The question is which of 15 crystals of three elements has a mean nearest-neighbour distance of 3.01 Å, within 0.04 Å. The mean nearest-neighbour distance is calculated for one candidate at a time with PBE in GPAW.

The table below lists the mean atomic mass, already known, for each candidate.

\begin{tabular}{lrr}
\hline
candidate & structure & mean atomic mass (u) \\
\hline
Au2PbP2 & Cmcm & 133 \\
Cs2GeF6 & Fm-3m & 50 \\
Cs2SiF6 & Fm-3m & 45 \\
ZnHgSe2 & R3m & 106 \\
AlGa2Sb3 & P3m1 & 89 \\
Ti3SiGe2 & P6\_3/mmc & 53 \\
TiRuSn & P6\_3/mmc & 89 \\
Si5SnC6 & Cm & 28 \\
Cd3SeC & Pmmm & 86 \\
Si2Te3S & C2 & 79 \\
CoAuPb4 & I422 & 181 \\
LuMn6Sn6 & P6/mmm & 94 \\
SrNbO3 & cubic perovskite & 46 \\
K2ReI6 & Fm-3m & 114 \\
VWO5 & I4mm & 45 \\
\hline
\end{tabular}

Guiding the choice is a trend seen in earlier results for crystals of three elements, where a higher mean atomic mass mostly goes with a larger mean nearest-neighbour distance.

A first calculation, for ZnHgSe2, yields a mean nearest-neighbour distance of 2.54 Å.

Since the result is below the target, the next candidate has a higher mean atomic mass. The choice is CoAuPb4 (181 u), which gives 2.99 Å.

Here the search stops, since this crystal meets the target within the tolerance.